### PbO (Pbcm): reaching a target volume per atom by varying the share of Pb replaced by Sr

We want to find the share of Pb replaced by Sr at which the volume per atom of PbO (Pbcm) reaches 17.695 Å³, within 0.100 Å³. To answer this, we run rVV10 calculations in the unnamed code. Only the following settings can be computed: 0, 25, 50, 75 and 100 %.

At 0 %, the first calculation yields 19.971 Å³. Too high at the first, end-of-range setting. That leaves settings on one side only. The next, 25 %, gives 18.685 Å³. Fitting a straight line to the last two points, we expect the target at roughly 44 %. The closest available choice, 50 %, yields 18.090 Å³. A straight line through the last two runs reaches the target at about 67 %. The nearest setting available is 75 %, which gives 17.736 Å³. The result is within the tolerance of the target value, so no further runs are needed. In total the search took four runs.